At what biaxial strain in the (110) plane does Sr2ZrTiO6 (I4/m) reach an in-plane stress of −4.4 GPa, within 1.0 GPa? Calculations with rigid-ion Morse in LAMMPS can answer that, as follows. Of all the settings one might want, only -3, -1.5, +1.5 and +3 % can actually be computed.

A first run at +3 % comes out at 7.9 GPa. Here it helps to recall that more stretching needs more tensile stress. The value is currently too high, so the next run uses +1.5 % and gives 4.3 GPa. A straight line through the last two runs reaches the target at about −2.1 %. The nearest available setting is −1.5 %, which gives −5.1 GPa. That counts as a match for the target, and the search is finished after three runs.